The question is which of 13 crystals of three elements has a maximum zone-centre phonon frequency without LO shift of 295.33 cm⁻¹, within 20.00 cm⁻¹. I answer it by calculating the candidates one after another with PET-OMat-S in UPET. Earlier calculations already provide the bulk modulus of each candidate. I list these values here.

| candidate | structure | bulk modulus (GPa) |
|---|---|---|
| Na2PdAs2 | Cmcm | 25 |
| Nb4VN5 | C2/m | 268 |
| CoCu4O5 | P3m1 | 131 |
| AlNi2Cu3 | Pm | 152 |
| MnAl2Ag | P4/mmm | 110 |
| Mn3Ni2Pd | P2/m | 164 |
| Ti2HgSn | Pmmm | 101 |
| Al3CoPt4 | P3m1 | 170 |
| Cu5AuSn6 | C2/m | 67 |
| YGaN2 | P-6m2 | 127 |
| ReMoO6 | P4mm | 161 |
| Ti2Nb3Ge3 | P6_3/mcm | 158 |
| CrCoB2 | Amm2 | 282 |

Among crystals of three elements, earlier results show that a higher bulk modulus mostly goes with a higher maximum zone-centre phonon frequency without LO shift. I let this guide which candidate to try.

Starting with CrCoB2, I get 759.48 cm⁻¹ for the maximum zone-centre phonon frequency without LO shift.

Above target, so the next candidate is YGaN2, with a lower bulk modulus of 127 GPa. It gives 599.20 cm⁻¹.

Since the result is too high, I moved to Na2PdAs2, whose bulk modulus is lower at 25 GPa. The result is 276.43 cm⁻¹.

I therefore ended the search here, since this is the crystal I set out to find.